Calculations with PBEsol in VASP are carried out at several values of the biaxial strain in the (11-20) plane until the mean nearest-neighbour distance of MgZnO2 (R-3m) lies within 0.0010 Å of 2.1118 Å. Runs can be performed only at -1.5, -0.75, 0, +0.75 and +1.5 %.

A first run at +0.75 % gives 2.1143 Å. It is known that stretching a crystal usually moves its atoms apart. With the current value too high, the appropriate next setting is therefore 0 %, giving 2.1112 Å. This falls within the tolerance of the target, so the search ends.